### Selection of a crystal with a chosen c-axis phonon-limited resistivity at 300 K from crystals of space group P4/mmm

The search concerns 10 crystals of space group P4/mmm. The aim is to find one with a c-axis phonon-limited resistivity at 300 K of 36.2 μΩ cm ± 1.0 μΩ cm, calculating the candidates one at a time with r2SCAN in the unnamed plane-wave code. For each candidate, the Drude plasma energy is already available from previous calculations.

\begin{tabular}{lr}
\hline
candidate & Drude plasma energy (eV) \\
\hline
HfTiCN & 6.0 \\
RhW & 7.2 \\
Ta2RuW & 4.1 \\
LiMg & 7.3 \\
AlNiCu2 & 6.5 \\
NiCu2Pt & 6.1 \\
Al3Ni2Ag & 7.0 \\
AlCuRh2 & 4.9 \\
Ti2GaMo & 4.2 \\
Y3Zn2Cu & 3.9 \\
\hline
\end{tabular}

The choice is guided by earlier results for crystals of space group P4/mmm. In these, a higher Drude plasma energy mostly accompanies a lower c-axis phonon-limited resistivity at 300 K.

The calculation for Al3Ni2Ag, the first candidate, yields 8.0 μΩ cm. This is too low, so a crystal with a lower Drude plasma energy is next: Ti2GaMo, with 4.2 eV. It gives 36.1 μΩ cm. The target was 36.2 μΩ cm. This crystal meets it within the tolerance, so the search stops here.